### Locating a specified change in volume per atom among tungsten-doped crystals that contain silicon

Among 9 tungsten-doped crystals that contain silicon, the search looks for one with a change in volume per atom of -1.732 %, within 0.080 %. Each candidate is calculated separately with PET-MAD-S 1.6 in UPET 0.3.1. Earlier calculations provide the distance to the site's neighbours for the candidates as follows.

| candidate | crystal structure | defect | mean distance to neighbours (Å) |
|---|---|---|---|
| ZrTiSi2Ge2 | P2 | W-doped, cell of 24 atoms | 2.7249 |
| MoSi2 | P6_222 | W-doped, cell of 27 atoms | 2.6115 |
| HfTiSi4 | F222 | W-doped, cell of 36 atoms | 2.7257 |
| TiSi2 | Cmcm | W-doped, cell of 30 atoms | 2.6589 |
| MoSiGe | I4mm | W-doped, cell of 27 atoms | 2.6561 |
| Zr2HfTiSi4 | Pm | W-doped, cell of 32 atoms | 2.6493 |
| TiMoSi4 | F222 | W-doped, cell of 36 atoms | 2.6447 |
| BaSi2 | CdI2 type | W-doped, cell of 27 atoms | 2.6472 |
| TiTaSi4 | Amm2 | W-doped, cell of 30 atoms | 2.6416 |

The choice of candidate follows a trend from earlier results for tungsten-doped crystals that contain silicon: where the distance to the site's neighbours is larger, the change in volume per atom is mostly smaller.

The first candidate is W-doped Zr2HfTiSi4, with a change in volume per atom of -1.990 %. Since the value is below the target, a crystal with a smaller distance to the site's neighbours is chosen next. This is W-doped TiTaSi4, at 2.6416 Å, and it gives 0.008 %. Linear estimate from the last two results: a distance to the site's neighbours of about 2.6483 Å. Nearest candidate left: W-doped BaSi2, with 2.6472 Å, giving -1.735 %. With this value inside the tolerance, the crystal is the one sought, and the workflow finishes after three runs.